**Selecting a crystal from crystals that contain oxygen by its band gap**

Using r2SCAN in GPAW, I calculate the band gap of 9 crystals that contain oxygen one at a time until one reaches 2.575 eV within 0.100 eV. Earlier calculations provide the formation energy for all candidates, as follows.

| candidate | structure | formation energy (eV/atom) |
|---|---|---|
| Nb2MoO6 | P4_2/mnm | -2.5388 |
| Lu3InO6 | Pm | -3.2429 |
| SiGeSn2O8 | P2_1 | -2.0214 |
| LuYAl2O6 | Fm-3m | -3.4328 |
| GePb2O6 | C222 | -0.8790 |
| PbZrO3 | P4mm | -2.7130 |
| MgFe3O4 | Pm-3m | -1.5948 |
| KZr2AlO6 | Amm2 | -3.0503 |
| AlAuO2 | P3m1 | -1.4524 |

The choice follows what earlier results show for crystals that contain oxygen, namely that the band gap tends to fall as the formation energy rises.

The first candidate is SiGeSn2O8, with a band gap of 2.249 eV. Too low, so I move to a lower formation energy and pick Nb2MoO6 (-2.5388 eV/atom). The result is 0.000 eV. The rule of thumb fails for Nb2MoO6: its result is further from the target. So the formation energy does not settle it, and I keep searching. Because the value is below the target, we look for a lower formation energy and take LuYAl2O6 (-3.4328 eV/atom). Its result is 3.516 eV. Drawing a straight line through the last two points, I expect the target near a formation energy of -3.1935 eV/atom. I take Lu3InO6, at -3.2429 eV/atom the nearest one left, and get 2.588 eV. The result lies within the tolerance, so this crystal is the one sought.